Sought is the biaxial strain in the (001) plane at which Ni2SiGe (Pmc2_1) has a density of 6.96 g/cm³, within 0.02 g/cm³. Calculations with PBE+rVV10L in VASP are used. Runs are restricted to -3, -1.5, 0, +1.5 and +3 %, and no other settings can be used.

A first run is made at 0 %, giving 7.03 g/cm³. It is known that stretching a crystal usually lowers its density. With the current value too high, +1.5 % was therefore chosen next, and 6.91 g/cm³ was obtained. No setting meets the target. The target of 6.96 g/cm³ lies between the results for the neighbouring settings 0 % and +1.5 %, but neither result is within the tolerance. The closest is +1.5 %, with 6.91 g/cm³. A straight-line interpolation between the two reaches the target at about +0.9 %.